Search over biaxial strain in the (001) plane for a set basal-plane product of resistivity and mean free path of Al2Cu (I4/mcm)

Goal for Al2Cu (I4/mcm): find the biaxial strain in the (001) plane that gives a basal-plane product of resistivity and mean free path of 8.608 ×10⁻¹⁶ Ω m², to within 0.010 ×10⁻¹⁶ Ω m². Runs are done in the unnamed code at the PBEsol level. Runs can be done only at 0, +0.8, +1.6 and +2.4 %.

Starting at 0 %, the calculation gives 8.335 ×10⁻¹⁶ Ω m².

First run used the outermost setting, and the value was too low. That leaves settings on one side only. Next: +0.8 %, which gives 8.366 ×10⁻¹⁶ Ω m².

Moving further in the same direction, to +2.4 %, gives 8.603 ×10⁻¹⁶ Ω m².

Target reached, and the search ends after three runs.